The question to be answered is at which pressure the Fermi velocity of Te (Pm-3m) reaches 16.16 ×10⁵ m/s, within 0.03 ×10⁵ m/s. It is answered by calculations with PBEsol in CP2K. The settings at which a calculation may be performed are restricted to 0, 1.5, 3 and 4.5 GPa.

The first run, at 0 GPa, gives 15.58 ×10⁵ m/s.

The value from the first run, made at a limiting setting, is too low. The search is thus confined to one side, and 1.5 GPa is tried next, giving 15.79 ×10⁵ m/s.

A straight-line estimate from the last two runs gives approximately 4.1 GPa. The nearest possible setting, 4.5 GPa, is taken, and a value of 16.16 ×10⁵ m/s results.

The required value, 16.16 ×10⁵ m/s, is reproduced within the tolerance, and the search is concluded.